Picking a crystal by its minimum direct gap among crystals of space group P2/m

Here's the question. We have 9 crystals of space group P2/m. Which one has a minimum direct gap of 0.46 eV, within 0.04 eV? We calculate the minimum direct gap with r2SCAN in VASP 6.6.1, one candidate at a time.

The table below shows the volume per atom for each candidate. We have these from earlier calculations.

```
candidate	volume per atom (Å³)
Y2ScAlN4	12.303
YSc4GaN6	11.742
ScAg2SbS4	20.325
Si3Sn	23.291
AlInCu2O4	11.774
Mg5ZnO6	9.323
ScInCu2O4	13.331
Y2AlGaN4	11.696
Cu7AgO4	13.458
```

In crystals of space group P2/m, earlier results link the two the other way round. A larger volume per atom mostly means a smaller minimum direct gap. We let that steer the choice.

First candidate: ScInCu2O4. Result: 1.72 eV.

The value is too high, so we move to a larger volume per atom. We take ScAg2SbS4 (20.325 Å³) and get 1.26 eV.

Above target. Next is Si3Sn, whose volume per atom is larger, at 23.291 Å³. We get 0.45 eV.

That is close enough to 0.46 eV. We are done after three runs.